The question: at which pressure does the change in volume per atom of GaCo (CsCl type) reach -6.2 %, within 0.3 %? We answer it with r2SCAN+SOC calculations in the unnamed plane-wave code. The available settings are 5, 10, 15 and 20 GPa. No other values can be run.

The first run is at 5 GPa. It gives -2.3 %.

The first run used the setting at one end of the range, and its value came out too high. Only settings on one side remain, so 10 GPa is next. It gives -4.4 %.

The last two runs define a straight line. It meets the target at roughly 14.3 GPa. At 15 GPa, the nearest setting, we get -6.2 %.

Close enough. The search stops after three runs.

Below are all the runs from above. They appear in the order in which they were made.

```
pressure (GPa)	change in volume (%)
5	-2.3
10	-4.4
15	-6.2
```